**The strain normal to the plane of Zn4CdS5 (P3m1) as a function of the biaxial strain in the (0001) plane**

At which biaxial strain in the (0001) plane does the strain normal to the plane of Zn4CdS5 (P3m1) come to -0.575 %, within 0.100 %? This question is answered here with r2SCAN calculations in VASP. Only the settings -2, -1, +1 and +2 % were available for the runs.

Starting at +2 %, the calculation returns -1.210 %.

Physics gives a clear hint here: a crystal that is stretched in a plane usually gets thinner across it. With the value too low, the next setting to try was -1 %, and it produced 0.626 %.

From a linear estimate based on the last two runs, the target should be reached at about +1.0 %. Running at the nearest available setting, +1 %, gives -0.626 %.

That is within the tolerance, so this run concluded the search.